### Search for the biaxial strain in the (010) plane that gives SnPbO3 (Amm2) a target mean nearest-neighbour distance

The question is at which biaxial strain in the (010) plane the mean nearest-neighbour distance of SnPbO3 (Amm2) reaches 2.1081 Å, within 0.0005 Å. Calculations with PBEsol in VASP 6.6.1 answer it. Runs are possible only at the following settings: 0, +0.75, +1.5 and +2.25 %.

A first run at +1.5 % gives 2.1115 Å.
The current value is too high. It is known that stretching a crystal usually moves its atoms apart. The next setting is chosen on that basis. The run uses +0.75 %. It gives 2.1080 Å.
The condition is fulfilled. No further runs are needed.
Interpolating between the runs gives about +0.771 % for exactly 2.1081 Å.